The target is a minimum direct gap of 2.620 eV, within 0.100 eV, among 13 crystals of three elements. Calculations with r2SCAN in GPAW 26.7.0 were done for one candidate at a time. The table below lists the formation energy of each candidate, taken from earlier calculations.

```
candidate     structure  formation energy (eV/atom)
MgCd3O4            Amm2                     -1.5364
KIF4             I4/mcm                     -2.0470
Mg4IBr7              Cm                     -1.7290
K4CdAs2            R-3m                     -0.5554
Sc5InN6            C2/m                     -1.7920
NbFeP      half-Heusler                     -0.6280
LiAuTe4            P2/c                     -0.3222
Cd2HgS3            P3m1                     -0.6300
Si5Ge5Sn2            Cm                      0.0911
Ag3PS4           Pmn2_1                     -0.2734
LuOF               R-3m                     -4.1256
TaFeSb     half-Heusler                     -0.1963
AlInO3             Imma                     -2.4654
```

Earlier results for crystals of three elements show that those with a higher formation energy mostly have a smaller minimum direct gap, and this was used to guide the choice of candidates. The first candidate is NbFeP, and its minimum direct gap comes out as 1.445 eV. Since the result is too low, I moved to MgCd3O4, whose formation energy is lower at -1.5364 eV/atom, and this gives 0.699 eV. The rule of thumb does not work for MgCd3O4, whose result moved away from the target. The formation energy is evidently not the whole story, and the search goes on. Since the result is too low, I moved to AlInO3, whose formation energy is lower at -2.4654 eV/atom, and this gives 2.598 eV. Since this is within the tolerance, the search ended here with the crystal that was being looked for, having needed three runs.